Screening films with (100) faces by ionisation energy

We look for an ionisation energy of 5.1 eV, to within 0.1 eV, among 12 films with (100) faces, calculating the candidates one by one with PBE in VASP 6.6.1.

For each candidate, the band gap is available from previous calculations and is listed below.

```
candidate            crystal structure                    film  band gap (eV)
Zn2CdS3(100)                    Cmc2_1                  17.8 Å          1.974
ZnGeN2(100)                     Pna2_1                  13.8 Å          0.992
Sr3Cd3Ge3Te8S4(100)                  –  13 Å, S at the surface          0.795
BaClF(100)                      P4/nmm                  11.1 Å          4.960
Sn2SeS(100)                     Pmn2_1                   6.2 Å          0.798
GaIn2P3(100)                     I-4m2                   8.2 Å          1.240
HfTiO4(100)                       P2_1                  14.8 Å          2.353
SiO2(100)                     I4_1/amd                   5.3 Å          3.886
Al2GaAs2P(100)                    Imm2                   8.0 Å          1.233
Na2LiCo3O6(100)                   C2/m                  12.6 Å          0.580
AlIn2As2N(100)                    Imm2                   7.7 Å          0.151
Na3HF2(100)                       C2/m                  10.0 Å          3.540
```

Among films with (100) faces, a larger band gap has mostly gone together with a higher ionisation energy in earlier results. This helps us decide which candidate to try.

Our first choice is Zn2CdS3(100). Its ionisation energy is 6.2 eV. To bring the result down, we choose Na2LiCo3O6(100), whose band gap is smaller at 0.580 eV. The calculation gives 3.1 eV. Going by a linear estimate through the last two results, the target lies at a band gap near 1.479 eV. Among the remaining crystals, GaIn2P3(100) is closest with 1.240 eV, and it gives 5.2 eV. Its value matches the target of 5.1 eV within the tolerance, so this is the crystal the search was meant to find.